### Identifying a crystal with a given mean nearest-neighbour distance among crystals that contain gallium

We search 13 crystals that contain gallium for one with a mean nearest-neighbour distance of 2.425 Å to within 0.020 Å. Candidates are calculated one after another using PBE in CP2K.

As a guide, the known values of the mean atomic mass are listed below for each candidate.

```
candidate    structure  mean atomic mass (u)
Ga2AsN           P-4m2                 57.09
GaCo4Ge3        Pmc2_1                 65.42
AlGa3In4N8          Pm                 50.47
GaH2F           P4/mmm                 22.68
Zn3GaInO6          R3m                 43.33
Al2Ga2InAs5        R3m                 68.28
Ga2AsP           F-43m                 61.34
Ga2Ag           P4/mmm                 82.44
Ga2In2AsN3          Pm                 60.75
Al2Ga2Sb3P       P-4m2                 73.71
ScGa6InN8         R-3m                 43.14
AlGa2AsP2        I-4m2                 50.55
GaAlP2              Cm                 39.66
```

For crystals that contain gallium, earlier results indicate that the mean nearest-neighbour distance is mostly larger when the mean atomic mass is higher. The search makes use of this. The first candidate is Al2Ga2Sb3P, with a mean nearest-neighbour distance of 2.604 Å. This is too high, so a crystal with a lower mean atomic mass comes next: Ga2AsP, whose mean atomic mass is 61.34 u. It gives 2.422 Å. This crystal is therefore the one that was sought, and the search ends after two runs.